To find a crystal with a maximum zone-centre phonon frequency without LO shift of 931 cm⁻¹ within 30 cm⁻¹ among 16 crystals of three elements, candidates are calculated one after another with PET-OMat-S in UPET 0.3.1.

The following table collects the mean nearest-neighbour distance of each candidate from earlier calculations.

| candidate | structure | mean nearest-neighbour distance (Å) |
|---|---|---|
| TaNb3Co12 | P4/mmm | 2.57 |
| TiMoN2 | P-3m1 | 2.15 |
| CaGeN2 | R-3m | 1.90 |
| NiAg2Ru | P4/mmm | 2.69 |
| TiCo2W | P4/mmm | 2.59 |
| Co4NiCu5 | Cm | 2.46 |
| TaNbP2 | Pmm2 | 2.54 |
| ZrHf3O8 | C222 | 2.07 |
| Ni2SiGe | Pmc2_1 | 2.32 |
| ZrHf2N2 | R3m | 2.28 |
| TiCo8W3 | P-4m2 | 2.46 |
| ZnCd2Ge | F-43m | 2.99 |
| TaNbAl6 | C2/m | 2.73 |
| HgPb5S6 | P-6m2 | 2.86 |
| GaSnTe2 | P4/mmm | 3.09 |
| ZnNiGe2 | P-3m1 | 2.45 |

Among crystals of three elements, a larger mean nearest-neighbour distance mostly goes with a lower maximum zone-centre phonon frequency without LO shift, according to earlier results. The search uses this trend to pick the next candidate. The first candidate is ZnNiGe2, with a maximum zone-centre phonon frequency without LO shift of 262 cm⁻¹. A value that is too low calls for a smaller mean nearest-neighbour distance, so CaGeN2, whose mean nearest-neighbour distance is 1.90 Å, is calculated next, giving 931 cm⁻¹. This is the crystal sought, and the search ends.